**Adjusting the biaxial strain in the (001) plane to set the volume per atom of MgScGe2 (Amm2)**

This search aims to find the biaxial strain in the (001) plane at which MgScGe2 (Amm2) attains a volume per atom of 18.6 Å³, to within 0.1 Å³, using PBEsol calculations in GPAW. Runs were possible at -1.6, -0.8, 0, +0.8 and +1.6 % and at no other settings, which limits the question to these points.

The first run, at 0 %, gives 18.9 Å³. The value so far was too high. Because stretching a crystal usually gives it more volume, the next run used −1.6 %, which gave 18.4 Å³. From the last two runs, a linear estimate puts the target at roughly −0.96 %. At −0.8 %, the closest setting available, the result is 18.6 Å³. The result falls within the tolerance, which ends the search after three runs.